# Identification of a crystal with a prescribed electron affinity among films with (100) faces that contain oxygen

Among 9 films with (100) faces that contain oxygen, the one with an electron affinity of 3.85 eV, within 0.10 eV, is sought. The electron affinity is calculated for one candidate at a time with LDA in SIESTA. The crystal structures were relaxed beforehand with PBE.

The following table lists the band gap of the candidates as determined in earlier calculations.

```
candidate    crystal structure    film  band gap (eV)
In2O3(100)                C2/m  12.9 Å           0.72
YZnAsO(100)             P4/nmm   5.9 Å           0.46
HfO2(100)             P4_2/nmc   7.2 Å           3.70
AlGaO3(100)               C2/m   5.9 Å           2.82
CdSiO3(100)               C2/m   6.7 Å           2.20
SnO2(100)             P4_2/nmc   7.2 Å           0.25
AlInO3(100)               C2/m  19.2 Å           2.20
SnSiO4(100)            P-42_1m   4.5 Å           2.37
YClO(100)               P4/nmm   7.8 Å           4.60
```

The choice of the next candidate was guided by earlier results for films with (100) faces that contain oxygen, according to which the electron affinity mostly falls as the band gap rises.

For YClO(100), the first candidate, the electron affinity is calculated to be 1.70 eV.

As the value falls short of the target, a candidate with a smaller band gap is chosen, namely AlGaO3(100) (2.82 eV), which yields 4.41 eV.

Based on a straight line through the last two values, the target lies at a band gap of approximately 3.19 eV. The closest candidate not yet calculated is HfO2(100), at 3.70 eV, and its result is 2.52 eV.

The search for a crystal with 3.85 eV was ended after three runs. The results indicate that such a crystal should have a band gap between 2.82 eV and 3.70 eV, yet the untried candidates all lie outside this range. The closest result is that of AlGaO3(100), 4.41 eV.